Selecting from crystals that contain sulfur by minimum direct gap

The task is to find, among 9 crystals that contain sulfur, one whose minimum direct gap equals 2.19 eV within 0.09 eV. Calculations with B3LYP in PySCF are done one candidate at a time. The geometries were not relaxed with the same method. They had been relaxed with PBEsol in advance. Each candidate is listed with its mean atomic mass, which is known beforehand.

| candidate | mean atomic mass (u) |
|---|---|
| Ba3PbS4 (Pm-3m) | 93 |
| Ba3SnS4 (Pm-3m) | 82 |
| SrS (rock salt) | 60 |
| Cd2TeS (P3m1) | 96 |
| Zn4SeS3 (Pm) | 55 |
| CdS (zinc blende) | 72 |
| K3SbS4 (I-43m) | 46 |
| Cd3HgSe2S2 (Pmm2) | 95 |
| ZnCu2GeS4 (I-42m) | 49 |

The choice is guided by a trend. For crystals that contain sulfur, those with a higher mean atomic mass mostly show a smaller minimum direct gap. The search starts with Cd2TeS, which gives 1.11 eV. The value is too low. A lower mean atomic mass is called for, so CdS comes next (72 u). The result is 2.38 eV. A straight line through the two latest results suggests a mean atomic mass of about 76 u. Since Ba3SnS4 lies nearest, at 82 u, it is calculated next. The value is 2.09 eV. This search closes without a result after three runs. Its guiding rule and the values found so far point to a mean atomic mass above 72 u and below 82 u. No candidate left untried lies in that window. The best approach was 2.09 eV, for Ba3SnS4.